# Locating a target strain normal to the plane for CuAu3Sn4 (C2/m) by varying the biaxial strain in the (001) plane

We seek the biaxial strain in the (001) plane at which CuAu3Sn4 (C2/m) attains a strain normal to the plane of -2.31 %, within 0.20 %, using optB88-vdW calculations in SIESTA. Calculations are, however, available only at -2, -1, +1 and +2 %, so the answer must be drawn from these settings alone.

The first run, at -2 %, gives 2.66 %. It is known that a crystal that is stretched in a plane usually gets thinner across it. As the result obtained so far is too high, the search moves accordingly to -1 %, where the value is 1.25 %. Since the previous step fell short, the setting is advanced to +1 %, where the result is -1.20 %. On a linear estimate, the target should be met at approximately +1.9 %. The closest setting on offer is +2 %, and there the result is -2.28 %. This agrees with the target of -2.31 % to within the tolerance, and the search ends after four runs.